The search described here concerns the thickness of a film with (110) faces at which the surface energy of MoSiGe (I4mm) attains 1.907 J/m², allowing a deviation of 0.005 J/m². It relies on calculations with PBE, run in VASP 6.6.1. Results can be obtained at 4.6, 7, 9.3 and 11.6 Å, and at no other settings.

The first run, at 7 Å, gives 1.872 J/m². This value is too low, and a single run does not indicate in which direction to proceed. A second run is therefore made at 11.6 Å, giving 1.904 J/m². The value falls within the accepted tolerance, which brings the search to an end after two runs.